### Adjusting the biaxial strain in the (0001) plane to reach a target band gap in SiO2 (P3_121)

I looked for the biaxial strain in the (0001) plane at which SiO2 (P3_121) has a band gap of 6.228 eV, allowing 0.006 eV either way, using r2SCAN in VASP. The structures were not relaxed in these calculations but had been relaxed with PBE before. Only the settings -0.75, 0, +0.75 and +1.5 % can be run, and no values in between.

The first run, at +1.5 %, gave 6.146 eV. 0 % was tried next, because the first run, made at the end of the range of settings, gave a value that was too low and left candidates on one side only. It gave 6.226 eV. As this is within the tolerance, no further runs were needed. The search took two runs in total.